### Crystals of space group C2/m that contain oxygen: selection by minimum direct gap

Among 13 crystals of space group C2/m that contain oxygen, one is sought whose minimum direct gap equals 2.652 eV within 0.100 eV. Each candidate is calculated in turn with r2SCAN in VASP 6.6.1. Structural relaxation was done separately, with PBE, before the properties were calculated.

The following table gives the known mean atomic mass of every candidate.

```
candidate,mean atomic mass (u)
TiZn2SnO6,39
YTaO4,56
ZrHfO4,56
AlGaO3,29
Sr2SnPbO6,60
Pb6Se5O,138
Li2CO3,12
AlGaCu2O4,36
Hf2In2O7,64
Sr2TaInO6,57
LiNbO3,30
TiO2,27
Al4GeO8,24
```

Earlier results for crystals of space group C2/m that contain oxygen indicate that the mean atomic mass and the minimum direct gap mostly move in opposite directions. Candidates with a higher mean atomic mass are therefore expected to have a smaller minimum direct gap.

1. The first calculation is made for Li2CO3 and yields 5.348 eV.
2. The value exceeds the target. The next choice is Sr2SnPbO6, which has a higher mean atomic mass of 60 u, and the calculation gives 1.204 eV.
3. Drawing a straight line through the two most recent results points to a mean atomic mass near 43 u. Among the crystals left, TiZn2SnO6, at 39 u, is nearest, and its result is 2.632 eV.

This is close enough to the target of 2.652 eV, and the search among the crystals ends here.